The question addressed is which biaxial strain in the (0001) plane gives Ti2CN (R-3m) a density of 4.989 g/cm³ to within 0.010 g/cm³. The answer comes from a series of r2SCAN calculations in VASP. Runs are possible only at the following settings: 0, +1, +2 and +3 %.

At 0 %, the starting point, the result is 5.139 g/cm³. It is known that stretching a crystal usually lowers its density. With the value so far too high, the workflow continues on the side this indicates and calculates +2 %, which yields 4.990 g/cm³. This result lies within the tolerance around the target of 4.989 g/cm³, so the search stops here after two runs.